We sought the volume per atom at which the pressure of Mg (diamond) reached 0.9 GPa to within 0.2 GPa, using r2SCAN calculations in VASP. Only the settings 25.59, 37.178, 38.794, 40.41, 42.027 and 45.26 Å³ were accessible to the calculations.

Starting at 45.26 Å³, we obtained -1.1 GPa. The result so far was too low. It is known that a smaller volume means a higher pressure, so 40.41 Å³ was chosen next and gave -0.1 GPa. A linear estimate from the last two runs put the target near 35.6 Å³, so we ran at 37.178 Å³, the closest setting available. It gave 1.0 GPa. This was within the tolerance, and the search ended after three runs.